At which share of Sn replaced by Pb does the mean nearest-neighbour distance of Sn3O4 (P2_1/c) reach 2.21 Å, within 0.01 Å? Calculations with rev-vdW-DF2 in VASP answer this. The settings open to calculation are 0, 16.7, 66.7, 83.3 and 100 %, and no others.

Starting at 66.7 % gives 2.13 Å. Too low, with no direction known from one run. A second run at 83.3 % yields 2.15 Å.

Not far enough yet. A run further on, at 100 %, yields 2.21 Å. That is close enough to the target, so the search stops here.